The aim is to find, among 14 crystals of three elements, a crystal with a band gap of 0.79 eV, allowing 0.10 eV. Calculations with PBE+D3 in GPAW are done for one candidate after another. All calculations start from crystal structures that were first relaxed with PBE. The following table gives the mean atomic mass, already available for all candidates.

```
candidate,mean atomic mass (u)
Ga4Sb3P (Amm2),84
Si3GeO8 (P2/m),24
Al3InAs4 (Pm),62
LuGaO3 (R32),59
Al3GaSb4 (P-43m),80
Ge2N2O (Cmc2_1),38
AlGa6Sb7 (Cm),93
Mg2AsI (R3m),63
CaMg2Sb2 (P-3m1),66
In5AsP4 (Imm2),77
KInSe2 (I-42d),78
AlInP2 (F-43m),51
Cu2BrF (Pmmn),56
MgZnF4 (P-42_1m),28
```

Earlier results for crystals of three elements show that those with a higher mean atomic mass mostly have a smaller band gap. This trend guides the choice among the candidates.

1. For Al3GaSb4, the first candidate, the calculated band gap is 0.45 eV.
2. Since the value is too low, we move to a crystal with a lower mean atomic mass, namely In5AsP4 at 77 u. Its result is 0.19 eV.
3. The result for In5AsP4 moved away from the target, against the rule of thumb, so the mean atomic mass is evidently not all that matters. The search continues. Being below the target, this result leads us to CaMg2Sb2, which has a lower mean atomic mass of 66 u. The calculation returns 0.84 eV.

The search thus ends with this crystal, which matches the target of 0.79 eV within the tolerance. In total it took three runs.